We seek the pressure for which the calculated longitudinal speed of sound of Ga2CdS4 (I-4) equals 4.7 km/s within 0.1 km/s. All runs use PET-OMAD-S in UPET 0.3.1. For this question, the available settings are 0, 1.5, 3 and 6 GPa only.

The first run, at 0 GPa, gives 4.1 km/s.
Since the first run sat at the end of the available range and fell short of the target, the remaining candidates all lie on one side. 3 GPa is taken next and yields 4.4 km/s.
A straight line through the last two points puts the target near 6.0 GPa. We run at 6 GPa, the nearest available setting, and obtain 4.7 km/s.
The target is reached within the tolerance after three runs, and the search ends here.